**The density of ReW3S8 (Pmm2) as a function of strain along [001] under uniaxial stress**

Our task is to find the strain along [001] under uniaxial stress that brings the density of ReW3S8 (Pmm2) to 7.90 g/cm³, within 0.01 g/cm³. Each trial is a calculation with PBE+D3(BJ), run in the unnamed plane-wave code. The available settings are limited to -2.4, -1.2, 0, +1.2 and +2.4 %. Other settings cannot be computed.

The first run, at 0 %, gives 7.94 g/cm³. Here the result is too high. Since stretching a crystal usually lowers its density, we can tell where to look rather than guess. The next run uses +1.2 %, and it yields 7.88 g/cm³. The settings 0 % and +1.2 % are neighbours, and the target of 7.90 g/cm³ lies between their results. Neither result is within the tolerance, though. The closest is +1.2 %, with 7.88 g/cm³. A straight line between the two results reaches the target at about +0.8 %.